For SiO2 (P3_221), we look for the biaxial strain in the (0001) plane that brings the density to 2.648 g/cm³, to within 0.008 g/cm³, using non-SCC DFTB calculations in DFTB+. The available settings are limited to -1.6, -0.8, 0, +0.8 and +1.6 %.

We start at 0 %, which gives 2.705 g/cm³. The value so far is too high. Since stretching a crystal usually lowers its density, the next run uses +1.6 %, which gives 2.622 g/cm³. By a linear estimate from the last two points, the target sits at about +1.10 %. The run at +0.8 %, the closest available, gives 2.664 g/cm³. No setting hits the target. +0.8 % and +1.6 % are neighbouring settings whose results bracket 2.648 g/cm³, but neither is within tolerance. The closer one is +0.8 %, at 2.664 g/cm³, and a straight line between the two results crosses 2.648 g/cm³ at about +1.10 %.